For LaYV2O6 (P-3m1), the strain along [0001] under uniaxial stress is sought at which the density of states near the Fermi level amounts to 0.37 states/eV per atom, with a tolerance of 0.01 states/eV per atom. Calculations with PBEsol in VASP 6.6.1 serve to find it. The settings open to calculation are restricted to 0, +1.5, +3 and +4.5 %.

A value of 0.45 states/eV per atom results from the first run, at 0 %. The first run was made at the outermost setting available, and the value it gave lies above the target. Only settings on one side therefore remain, and the next run is made at +1.5 %, which gives 0.40 states/eV per atom. A straight line drawn through the last two points meets the target at about +2.4 %. The next run is carried out at the nearest available setting, +3 %, with the result 0.37 states/eV per atom. With this result the target of 0.37 states/eV per atom is reached within the tolerance, and the search is ended.